This page records a search for the strain along [010] under uniaxial stress that brings the minimum direct gap of Ta2O5 (Cmmm) to 2.862 eV (tolerance 0.007 eV), using PBE+rVV10L as implemented in VASP. All calculations start from structures relaxed with PBEsol. The setting may take the values 0, +0.8, +1.6 and +2.4 % and no others.

Starting at +0.8 %, the calculation returns 2.840 eV. As the value falls short of the target and the direction is not yet known, the next run is placed at +2.4 %. It gives 2.907 eV. Fitting a straight line to the two most recent points suggests about +1.33 %. The closest setting that can be used is +1.6 %, where the result is 2.876 eV. The search ends without a setting that satisfies the tolerance. The target, 2.862 eV, falls between the results for the adjacent settings +0.8 % and +1.6 %. Of these, +1.6 % comes closest, giving 2.876 eV. Interpolating linearly, the target would be reached at approximately +1.29 %.